This section searches 10 crystals that contain nitrogen for a crystal with a density of 7.6 g/cm³, allowing a deviation of 0.2 g/cm³. Calculations with PBEsol in VASP are carried out for one candidate after another.

The following table gives the known mean atomic mass of every candidate.

```
candidate,structure,mean atomic mass (u)
ScAlIn4N6,Pm,51.27
ZrHf2Nb2N5,R3m,70.41
V4WCN4,P3m1,45.56
Ti4Cr4CN7,Amm2,31.84
InBi2N3,Immm,95.80
Nb3V2N5,R-3m,45.06
Ga3In3Sb2N4,Cm,71.10
CrNO4,Cmcm,21.67
YGaIn2N4,I4/mmm,55.54
AlGaIn2N4,Pc,47.80
```

For crystals that contain nitrogen, earlier results show a general trend: where the mean atomic mass is higher, the density is mostly higher. This trend guides the choice.

1. The first candidate is ScAlIn4N6, whose density comes out as 7.3 g/cm³.
2. Because the last result is too low, the search moves to a crystal with a higher mean atomic mass, namely YGaIn2N4 (55.54 u). The result is 7.5 g/cm³.

That result is within the tolerance, so this is the crystal that was sought.